## Band gap of crystals that contain nitrogen: search for a set value

Task: among 11 crystals that contain nitrogen, find one with a band gap of 3.58 eV (tolerance 0.10 eV). Method: HSEsol, in VASP 6.6.1, one candidate per run. The crystal structures were relaxed beforehand with HSE06.

Known in advance, the mean atomic mass of every candidate:

| candidate | structure | mean atomic mass (u) |
|---|---|---|
| InAlN2 | Pna2_1 | 42 |
| Ca2NiN2 | I4/mmm | 33 |
| ZnSiN2 | Pna2_1 | 30 |
| ZnAlNO | Pca2_1 | 31 |
| YScAlInN4 | P2/m | 41 |
| TaNO | P2_1/c | 70 |
| CuCSN | R3m | 30 |
| MgCN2 | P6_3/mmc | 16 |
| YSc2InN4 | P2/m | 44 |
| SiN2 | Pa-3 | 19 |
| AlN | wurtzite | 20 |

Earlier results for crystals that contain nitrogen show that those with a higher mean atomic mass mostly have a smaller band gap. This guides the choice among the candidates.

Run 1, TaNO: 3.03 eV.

Too low. Next candidate, lower in mean atomic mass: YSc2InN4 (44 u), with 1.78 eV.

The result for YSc2InN4 moved away from the target, against the rule of thumb. So mean atomic mass is not all that counts. The search continues. Since the last result is too low, the next candidate has a lower mean atomic mass: ZnSiN2, at 30 u, giving 4.77 eV.

A straight line through the last two results puts the target at a mean atomic mass of about 36 u. Nearest among those left: Ca2NiN2 (33 u), which gives 2.35 eV.

The result falls short of the target. Next: ZnAlNO, whose mean atomic mass is lower (31 u). Result: 3.56 eV.

This meets the target of 3.58 eV, so the search ends with this crystal.